This part looks for a crystal among 11 crystals that contain aluminium whose effective electron mass is 1.42 mₑ, with a tolerance of 0.02 mₑ. Candidates are calculated one after the other with optB86b-vdW, using VASP 6.6.1. The crystal structures used here had been relaxed beforehand with a different method, r2SCAN. From previous calculations, the band gap is known for all of the candidates. These values are collected in the table.

```
candidate          band gap (eV)
AlIn3N4 (Pm)               0.392
YScAl2O6 (Imm2)            3.816
Y3AlN4 (Pm)                1.802
Al2BAsP2 (I-4m2)           0.762
Al3In2As3P2 (R3m)          0.902
ScAlN2 (Cm)                0.775
ZnAlGaSe4 (I-4)            1.927
MgAl2SnO6 (R32)            1.727
AlIn2As2P (Imm2)           0.501
Sc3Al2InN6 (Cm)            1.263
Ga3AlN4 (Pm)               2.450
```

Earlier results for crystals that contain aluminium show that those with a larger band gap mostly also have a larger effective electron mass. This was used to guide the choice of candidates.

ScAlN2 is calculated first, with a result of 0.36 mₑ. The result lies below the target, so YScAl2O6 is tried next, as its band gap is larger (3.816 eV). It gives 1.42 mₑ. This result is close enough to the target of 1.42 mₑ, so the search ends with this crystal after two runs.